Here's the question. At what pressure does the mean nearest-neighbour distance of TiSi2O6 (C222) reach 1.6408 Å, within 0.0020 Å? We answer it with PBE calculations in CP2K 2026.2. The choices are 0, 3, 6 and 12 GPa. Those are the only settings we can run.

We start at 0 GPa. That gives 1.6502 Å. So far the value is too high. We know that pressure usually brings the atoms closer together. So the next setting is 3 GPa. It gives 1.6402 Å. That is close enough to 1.6408 Å. The search is done after two runs. Between the runs, an interpolation puts exactly 1.6408 Å near 2.82 GPa.